**Finding the biaxial strain in the (001) plane that gives BeSO4 (I-4) a chosen density**

For BeSO4 (I-4), the question is which biaxial strain in the (001) plane gives a density of 2.63 g/cm³ within 0.01 g/cm³. It is answered with LDA calculations, run in VASP. The choice is limited to -2, -1, 0, +1 and +2 %, since these are the only settings at which runs can be made.

Starting at 0 %, the calculation gives 2.59 g/cm³.

It is known that stretching a crystal usually lowers its density. As the value obtained so far is too low, the search moves to -1 %, and the result there is 2.63 g/cm³.

This is within the tolerance of the target, so the search ends after two runs.